Here the pressure is varied until the density of ZrTiPd2Sn2 (P-4m2) comes to 8.46 g/cm³, allowing 0.02 g/cm³ either way. Each run is a PBEsol calculation in VASP 6.6.1. Only the following settings can be run: 0, 2, 4 and 6 GPa.

The first run, at 0 GPa, gives 8.11 g/cm³.
So far the result is too low, and because pressure raises the density, the search moves to 2 GPa. That run gives 8.23 g/cm³.
From a straight line through the two most recent results, the target should be at about 5.8 GPa. The run at 6 GPa, as close as possible to that, gives 8.46 g/cm³.
This result is close enough to 8.46 g/cm³, and the search ends after three runs.